### Target formation energy within crystals of space group C2/m

Which of 12 crystals of space group C2/m has a formation energy of -0.3821 eV/atom within 0.0600 eV/atom? Formation energy is calculated one candidate at a time with LDA in VASP.

Below are the mean nearest-neighbour distances of all candidates, as calculated earlier.

```
candidate,mean nearest-neighbour distance (Å)
CsYAl8,2.7376
Co3Pd2PtO6,1.8937
Ta3Nb2C5,2.2049
VIr3O8,1.9171
FeHgPd2O4,1.9358
RbYAl8,2.7165
HfNb5N6,2.1650
Sc2Al2InN5,2.1045
KYAl8,2.7000
Ge5Sn2Te7,2.9411
TiTa2Al9,2.6725
Al5Co2,2.4512
```

Earlier results for crystals of space group C2/m show that a larger mean nearest-neighbour distance mostly goes with a higher formation energy. This guides the choice of candidates.

Starting with VIr3O8: formation energy -1.5785 eV/atom. Since the target is undershot, the next candidate is TiTa2Al9, whose mean nearest-neighbour distance is larger at 2.6725 Å, and it returns -0.3706 eV/atom. Close enough to -0.3821 eV/atom, so this is the crystal sought.